To find the pressure at which Ti (bcc) has a density of states near the Fermi level of 2.109 states/eV per atom (within 0.009 states/eV per atom), calculations were run with LDA using Elk. All crystal structures in this set come from an earlier relaxation with PBE. Within this data set, results can only be looked up at 0, 1.5, 3 and 6 GPa.

At 0 GPa, the first calculation gives 2.283 states/eV per atom.
The first run used a setting at one end of the available range, and its value came out too high. Only settings on one side of it remain, so the next run uses 3 GPa. It gives 2.192 states/eV per atom.
From a straight line through the last two points, the target lies at about 5.7 GPa. The run at 6 GPa, which is closest to that, gives 2.110 states/eV per atom.
This meets the target of 2.109 states/eV per atom within the tolerance. The search took three runs in total.